The aim of this part of the work was to locate the pressure for which the lattice parameter a of P3N5 (Imm2) equals 2.6341 Å within a tolerance of 0.0008 Å. The calculations were carried out with rev-vdW-DF2 in CP2K. Since runs are possible only at 0, 2, 4 and 6 GPa, the answer is restricted to these values.

We began at 6 GPa, where the calculation yields 2.6245 Å. It is known that pressure usually shortens the lattice parameters. As the current result was too low, this pointed to 2 GPa as the next setting, and the run there gave 2.6343 Å. This value lies within the tolerance, so the search was complete after two runs.